We want to know at which share of Se replaced by S the volume per atom of GaIn3Se4 (Pm) comes to 28.059 Å³, give or take 0.200 Å³. The calculations were done with PBE+D3(BJ) in the unnamed code. Keep in mind that we can run it at 0, 25, 50, 75 and 100 %, and at no other setting.

I started at 100 %, which gave 24.935 Å³. Next comes 75 %, with a result of 25.777 Å³. The reason for this choice is that the first run, at an end of the available settings, gave a value that was too low, which leaves only one side open.

A straight line through the last two runs reaches the target at about 7 %. The nearest setting available is 0 %, which gave 27.993 Å³. This result is close enough to 28.059 Å³, so no further runs are needed. The search took three runs in total.